Which of 11 crystals of four elements has a band gap of 1.0 eV, within 0.1 eV, is examined here with WC in GPAW 26.7.0, the band gap being calculated for one candidate at a time. Prior to these calculations, the structures were relaxed with PBE. The following table gives the mean atomic mass of every candidate, which is known in advance.

```
candidate    structure  mean atomic mass (u)
KLiNb2O6            R3                    33
Na2TaNbS6           R3                    51
HfSn2Pb3O9        Cmmm                    79
GeSn2Te2Se        P3m1                   107
Si2Ge3Sn6Pb         C2                    99
LuScAl2O6         Pmma                    37
Ca2TaFeO6       P4/mmm                    41
ScSn2BiO6         Imm2                    59
GaCuBTe4           I-4                    93
MgHg5Se3S3        P3m1                   113
MgCd2Se2S         Imm2                    73
```

Earlier results indicate that, within crystals of four elements, the band gap mostly falls as the mean atomic mass rises: those with a higher mean atomic mass have a smaller band gap. The search was directed on this basis.

The first crystal examined is GeSn2Te2Se, and its band gap is 0.4 eV. This result is too low, so a crystal with a lower mean atomic mass is taken next: GaCuBTe4, with a mean atomic mass of 93 u. It gives 0.0 eV. The result for GaCuBTe4 moved away from the target, contrary to the rule of thumb, so the mean atomic mass alone does not decide the outcome. The search is nevertheless continued. To raise the result, a crystal with a lower mean atomic mass is selected: MgCd2Se2S (73 u). Its calculation yields 1.0 eV. This crystal is therefore the one that was sought, and the search was concluded after three runs.